Calculations with MACE-MPA-0 in MACE, done one candidate at a time, are used to find which of 9 crystals of space group Cm has a transverse speed of sound of 2.5 km/s within 0.1 km/s. The table lists the candidates with their known mean atomic masses.

| candidate | mean atomic mass (u) |
|---|---|
| Si4GeSn2PbO16 | 37 |
| Al2GaSb2As | 74 |
| Ga4Sb2AsP | 79 |
| ZrNb2WN4 | 65 |
| FeCoNi2B4 | 34 |
| Ga3InAs4 | 78 |
| Zr3Hf3N4O6 | 60 |
| Zn4Cd2TeSe2S3 | 72 |
| Al4PN3 | 23 |

Earlier results for crystals of space group Cm show that those with a higher mean atomic mass mostly have a lower transverse speed of sound. This guides the choice among the candidates.

Starting with ZrNb2WN4 gives 3.5 km/s. Since the result exceeds the target, Ga3InAs4 follows, its mean atomic mass being higher at 78 u. The result is 2.3 km/s. A straight line through the last two results puts the target at a mean atomic mass of about 76 u. Of the remaining candidates, Al2GaSb2As comes nearest (74 u) and gives 2.5 km/s. This is the crystal the search was looking for, found after three runs.